### Finding a crystal with a set maximum atomic spin moment among crystals of space group P4/mmm that contain palladium

This search covers 12 crystals of space group P4/mmm that contain palladium and looks for a maximum atomic spin moment of 3.05 μB within 0.06 μB, using PBEsol as implemented in GPAW for one candidate after another.

The following table collects the density of states near the Fermi level of the candidates from earlier calculations.

| candidate | DOS within 0.2 eV of the Fermi level (states/eV per atom) |
|---|---|
| FeNiPd2 | 0.8 |
| Co2Pd5Pt | 1.5 |
| MnFe6Pd | 1.2 |
| Fe5Co2PdPt2 | 0.7 |
| FePd6Sb | 0.7 |
| Mn5Co4Pd | 0.8 |
| Fe2NiPd | 0.6 |
| Co2NiPd | 1.3 |
| Fe2CoPd5 | 0.7 |
| MnFe2PdPt2 | 0.7 |
| TiCu2Pd | 1.5 |
| FePdPt2 | 1.1 |

Earlier results tell us that for crystals of space group P4/mmm that contain palladium, the maximum atomic spin moment is mostly smaller when the density of states near the Fermi level is higher. That guides the choice here. We begin with Co2NiPd and obtain 1.76 μB. That is too low, so next we take a crystal with a lower density of states near the Fermi level: FeNiPd2, whose density of states near the Fermi level is 0.8 states/eV per atom. It gives 3.10 μB. This is within the tolerance, so the search ends with this crystal after two runs.